To determine at which biaxial strain in the (0001) plane the band gap of CuScO2 (P6_3/mmc) comes to 2.27 eV (within 0.01 eV), we performed a series of PBEsol calculations with VASP. Runs can be carried out only at -3, -2, -1 and 0 %, with no intermediate settings.

The first run, at 0 %, gives 2.35 eV. With the first run placed at one end of the range of settings and its result too high, all remaining candidates lie on a single side. Among them, -2 % comes next, and it gives 2.27 eV. The value is within the tolerance, which ends the search.